**Which thickness of a film with (11-20) faces yields the wanted ionisation energy for Al2PN (P3m1)**

Runs with r2SCAN in VASP search for the thickness of a film with (11-20) faces that brings the ionisation energy of Al2PN (P3m1) to 5.602 eV, within 0.020 eV. The crystal structures were relaxed beforehand with PBE. Runs are possible only at 5.2, 7, 8.7 and 10.5 Å.

At 8.7 Å, the first result is 5.272 eV. Too low so far. With a single point the direction is unknown, so 5.2 Å is tried next, giving 5.592 eV. This lies within the tolerance. Done in two runs.